At what biaxial strain in the (001) plane does SiO2 (rutile) attain a minimum direct gap of 5.018 eV, to within 0.020 eV? Calculations with PBE in VASP are used to answer this. Within this study, a crystal can be evaluated at -1.5, -0.75, 0, +0.75 and +1.5 % only.

Starting at +0.75 %, one obtains 4.903 eV. This is below the target, and a single run does not show in which direction to move. A second run is therefore made at 0 %, giving 5.013 eV. With this result inside the tolerance, the search is complete after two runs.